The task is to find, among 9 crystals of two elements, a crystal whose mean nearest-neighbour distance is 2.7595 Å, within 0.0500 Å. Each candidate is calculated in turn with PET-OMAD-S as implemented in UPET.

The mean atomic mass of each candidate is already known and is listed below.

```
candidate	structure	mean atomic mass (u)
CuH	wurtzite	32.28
CaPt5	P6/mmm	169.25
Nb3N5	Cmcm	43.59
Ni4B3	Pnma	38.17
PbBi	rock salt	208.09
SrCa7	P-6m2	46.02
TaW6	Fmmm	183.43
Au3Sn	Fm-3m	177.41
LuIr	CsCl type	183.59
```

The choice of the next candidate follows a tendency seen in earlier results for crystals of two elements, where a higher mean atomic mass mostly goes with a larger mean nearest-neighbour distance.

A first calculation for PbBi yields 3.1992 Å. Because this is too high, the search moves to CaPt5, a crystal with a lower mean atomic mass of 169.25 u. Its result is 2.7286 Å. This value agrees with the target of 2.7595 Å within the tolerance, so this crystal is the one looked for.